Locating a required change in volume per atom among point defects in crystals that contain carbon

The question is which of 10 point defects in crystals that contain carbon has a change in volume per atom of 4.18 %, within 0.20 %. The change in volume per atom is calculated for one candidate at a time with PBE in VASP.

Earlier calculations provide the distance to the site's neighbours for every candidate. These values are given in the following table.

| candidate | crystal structure | defect | mean distance to neighbours (Å) |
|---|---|---|---|
| Al2CO | Ima2 | As-doped, cell of 32 atoms | 2.332 |
| CoCO3 | R-3c | 25% Cu | 2.166 |
| MoSiC2 | P3m1 | V-doped, cell of 32 atoms | 1.984 |
| TiSiC2 | P6_3mc | As-doped, cell of 32 atoms | 2.337 |
| Si5PbC6 | P3m1 | P-doped, cell of 36 atoms | 2.227 |
| TiTa3C4 | Pm-3m | Zr-doped, cell of 32 atoms | 2.287 |
| TaNb4CN4 | P-6m2 | S-doped, cell of 40 atoms | 2.361 |
| ScVC2 | R-3m | 25% Ti | 2.208 |
| Al6C3N2 | R-3m | Cl-doped, cell of 33 atoms | 2.486 |
| HfTi2CN2 | P3m1 | Zr-doped, cell of 24 atoms | 2.269 |

For point defects in crystals that contain carbon, the change in volume per atom is mostly larger where the distance to the site's neighbours is larger, according to earlier results. This relation informs the selection.

The first candidate is P-doped Si5PbC6, with a calculated change in volume per atom of 3.17 %.

Since the value falls short of the target, the next candidate should have a larger distance to the site's neighbours. The calculation for Zr-doped TiTa3C4, whose distance to the site's neighbours is 2.287 Å, gives 1.35 %.

The result for Zr-doped TiTa3C4 moved away from the target, contrary to the rule of thumb, which shows that the distance to the site's neighbours is not the only factor. The search continues. Since the value falls short of the target, the next candidate should have a larger distance to the site's neighbours. The calculation for Cl-doped Al6C3N2, whose distance to the site's neighbours is 2.486 Å, gives 4.05 %.

This lies within the tolerance, and the crystal is accordingly the one being looked for.